**Finding the strain along [110] under uniaxial stress that gives Ti2N (rutile) the wanted transverse strain**

At which strain along [110] under uniaxial stress does the transverse strain of Ti2N (rutile) reach 0.319 %, within 0.030 %? We answered this with calculations using r2SCAN-L in VASP. The available runs are restricted to -1.5, -0.75, +0.75 and +1.5 %, and intermediate settings were not computed.

Starting at +1.5 %, we obtain -0.282 %. So far the result is too low. Because a crystal that is stretched in one direction usually shrinks across it, the search continued with +0.75 % and obtained -0.143 %.

From a straight line through the two latest points, the target should lie at about -1.74 %. The closest setting, -1.5 %, gives 0.303 %. This lies within the tolerance around the target of 0.319 %, so the search ends after three runs.